At which strain along [001] under uniaxial stress does the effective hole mass of ZnSiN2 (Pna2_1) reach 1.137 mₑ, within 0.007 mₑ? Calculations with PBE+D3 in SIESTA 5.4.2 answer this. Calculations are available only at the following settings: -3, -2, -1 and 0 %.

Starting at 0 %, the run gives 1.181 mₑ. Starting at an extreme setting gave a value above the target. The remaining candidates therefore all lie on one side, and -1 % is tried next. The result is 1.134 mₑ.

With this value inside the tolerance, no further runs are needed. Between the runs, an interpolation places 1.137 mₑ at about -0.94 %.